Finding the biaxial strain in the (100) plane that gives TiWO5 (Amm2) the wanted density

To find the biaxial strain in the (100) plane that gives TiWO5 (Amm2) a density of 5.677 g/cm³ (within 0.010 g/cm³), I ran SIESTA 5.4.2 with LDA at several settings. We can only run it at -0.75, 0, +0.75 and +1.5 %.

At 0 %, the result was 5.846 g/cm³. We are too high at this point. It is known that stretching a crystal usually lowers its density. That points to +0.75 %, which gives 5.764 g/cm³. A straight line through the last two runs reaches the target at about +1.55 %. The nearest available setting is +1.5 %. It gave 5.684 g/cm³. This lies within the tolerance of the target. The search took three runs.